# Finding the strain along [111] under uniaxial stress that gives Y3ZnTlP4 (P-43m) a desired transverse strain

This section seeks the strain along [111] under uniaxial stress at which Y3ZnTlP4 (P-43m) attains a transverse strain of 0.6 %, to within 0.1 %, using PBE as implemented in GPAW 26.7.0. Calculations are available only at -1.6, -0.8, +0.8 and +1.6 %, so the answer can be given only in terms of these settings.

A first calculation at +0.8 % gives a value of -0.3 %. The value obtained so far is too low, and since a crystal that is stretched in one direction usually shrinks across it, the next run was placed at -0.8 %, which gave 0.3 %.

A straight line through the last two runs reaches the target at about -1.60 %. The nearest available setting is -1.6 %, which gives 0.7 %. No further calculation is required, as this result already lies within the tolerance.

The runs described above are collected in the table below, in the order in which they were carried out.

```
strain (%)  transverse strain (%)
0.8                          -0.3
-0.8                          0.3
-1.6                          0.7
```